**Search over strain along [11-20] under uniaxial stress for a target volume per atom in Ca3P2 (P-3m1)**

At what strain along [11-20] under uniaxial stress does the volume per atom of Ca3P2 (P-3m1) come to 25.13 Å³, within 0.02 Å³? To answer this, we ran calculations with PBEsol in VASP at a sequence of settings. The set of settings we were able to run comprises -2, -1, 0, +1 and +2 % and nothing else.

The search opened with a run at −1 %, which gave 25.41 Å³. That was higher than wanted, but one run could not show which way to go, so we probed at −2 % as well and found 25.48 Å³. A straight line through the last two runs reaches the target at about +3.0 %. The nearest available setting is +2 %, and the run there gave 25.04 Å³. The last two runs, joined by a straight line, point to about +1.2 %. At +1 %, the nearest setting we could use, the calculation gave 25.13 Å³. This lies within the tolerance, so the search ended here after four runs.